## Searching point defects in crystals that contain nitrogen for a chosen substitution energy

The aim is to find, among 13 point defects in crystals that contain nitrogen, one with a substitution energy of 2.9 eV, within 0.2 eV. Candidates are calculated one after another with r2SCAN+D3(BJ)-ATM in the unnamed plane-wave code. The table below gives the change in volume per atom of every candidate, taken from earlier calculations.

```
candidate	crystal structure	defect	change in volume (%)
CdCN2	R-3m	Al-doped, cell of 64 atoms	1.387
Si2N2O	Cmc2_1	Se-doped, cell of 60 atoms	1.213
TaW2Mo2N5	P3m1	O-doped, cell of 40 atoms	0.928
Nb2CN	P-6m2	Cl-doped, cell of 48 atoms	1.447
GaN	wurtzite	V-doped, cell of 48 atoms	0.348
Zr3CN	R3c	F-doped, cell of 30 atoms	0.171
Zn2PN3	Cmc2_1	As-doped, cell of 36 atoms	1.619
WMoN2	P3m1	C-doped, cell of 32 atoms	0.203
CN	Pnnm	Ga-doped, cell of 64 atoms	3.403
Si3N4	P31c	Au-doped, cell of 28 atoms	3.247
Hf4CN2	I-4m2	Sn-doped, cell of 35 atoms	0.968
Ti5C2N3	C2/m	P-doped, cell of 30 atoms	3.495
Sc4In3N7	C2/m	Cd-doped, cell of 28 atoms	0.426
```

The search relies on a trend seen in earlier results for point defects in crystals that contain nitrogen. Those with a larger change in volume per atom mostly have a higher substitution energy.

The first calculation, for Ga-doped CN, gives 4.2 eV.

The result is above the target. A crystal with a smaller change in volume per atom is next, Au-doped Si3N4 at 3.247 %, and it gives 10.3 eV.

For Au-doped Si3N4 the value went the wrong way, contrary to the rule of thumb. The change in volume per atom alone does not decide the outcome, and the search continues. Since the value is too high, Cd-doped Sc4In3N7 is chosen next for its smaller change in volume per atom, 0.426 %. It gives 1.9 eV.

By a linear estimate from the last two results, the target lies near a change in volume per atom of 0.762 %. The closest candidate left is O-doped TaW2Mo2N5 (0.928 %). It gives -0.5 eV.

The value for O-doped TaW2Mo2N5 moved the wrong way. The rule of thumb based on the change in volume per atom is only a guide, and the search continues. Since the value is too low, As-doped Zn2PN3 is chosen next for its larger change in volume per atom, 1.619 %. It gives 2.8 eV.

This crystal is the one that was looked for, and the search ends after five runs.